Which of 8 crystals of space group I4_1md has a Grüneisen parameter of 1.50, within 0.03? The Grüneisen parameter is calculated with PBEsol in VASP, one candidate at a time. Earlier calculations already provide the formation energy for each candidate. These values are:

```
candidate	formation energy (eV/atom)
HfGeO4	-2.6259
MoAs	-0.2517
SiGeO4	-2.2823
WAs	0.1095
LaAlGe	-0.7429
MgZnF4	-2.9334
GeSnO4	-1.7372
WP	-0.4464
```

For crystals of space group I4_1md, earlier results indicate that the Grüneisen parameter is mostly larger where the formation energy is higher. The choice of candidates follows this trend.

1. First, HfGeO4 is calculated. Its Grüneisen parameter is 0.97.
2. Below target, so the search moves to LaAlGe, with a higher formation energy (−0.7429 eV/atom), and obtains 1.61.
3. To bring the value down, GeSnO4 is chosen for its lower formation energy of −1.7372 eV/atom. It yields 1.16.

After three runs, the search ends without a match. The results and the guiding rule place the required formation energy between −1.7372 eV/atom and −0.7429 eV/atom, but no untried candidate falls in that interval. The nearest value came from LaAlGe, with 1.61.